Determination of the biaxial strain in the (001) plane required for a given in-plane stress of Cu2PdSn (P2_1/m)

For Cu2PdSn (P2_1/m), the biaxial strain in the (001) plane is sought at which the in-plane stress equals -0.64 GPa within a tolerance of 0.10 GPa. The calculations use PET-OMAD-S in UPET 0.3.1. At settings other than -1, -0.5, +0.5 and +1 %, no runs could be done.

A first run is made at +0.5 %. It gives 0.76 GPa.
The current result is too high, and more stretching needs more tensile stress. This fixes the side on which the next setting is chosen. At -1 % the calculation gives -1.15 GPa.
A straight line fitted through the two latest points meets the target near -0.60 %. The closest setting available, -0.5 %, yields -0.70 GPa.
This result is close enough to the target of -0.64 GPa, so the search stops here, after three runs in total.